Tuning the density of Hf5Ga3 (P6_3/mcm) through the biaxial strain in the (0001) plane

The aim of this part of the work was to locate the biaxial strain in the (0001) plane for which the density of Hf5Ga3 (P6_3/mcm) equals 11.552 g/cm³ within a tolerance of 0.020 g/cm³. The calculations were carried out with r2SCAN in VASP. Since runs are possible only at -0.8, 0, +0.8 and +1.6 %, the answer is restricted to these values.

The first calculation, at 0 %, gives 11.800 g/cm³.

It is known that stretching a crystal usually lowers its density. As the current result was too high, this pointed to +0.8 % as the next setting, and the run there gave 11.670 g/cm³.

A straight line through the last two results reaches the target at about +1.53 %. The nearest available setting is +1.6 %, which gives 11.541 g/cm³.

This value lies within the tolerance, so the search was complete after three runs.